For GaInAsP (Pmm2), the pressure is varied until the calculated density equals 5.121 g/cm³ within 0.006 g/cm³. All runs use HSE06 in VASP. Calculations are available only at the settings 0, 0.5, 1 and 2 GPa.

A first calculation at 0.5 GPa gives a value of 5.025 g/cm³. The value so far is too low. Since pressure raises the density, the next run used 2 GPa, which gave 5.125 g/cm³. This meets the target of 5.121 g/cm³ within the tolerance, and the search concludes after two runs.